This part looks for the strain along [001] under uniaxial stress that gives Cu3N (ReO3 type) a volume per atom of 13.348 Å³, within 0.008 Å³. All runs use PBEsol in VASP 6.6.1. We can only run the calculation at -1, -0.5, 0, +0.5 and +1 %.

The first run, at +0.5 %, gives 13.436 Å³.

With the value too high at this point, the physics helps: stretching a crystal usually gives it more volume. Following that, the next setting is -0.5 %, which gave 13.351 Å³.

With that, the result is within the tolerance and the search is done.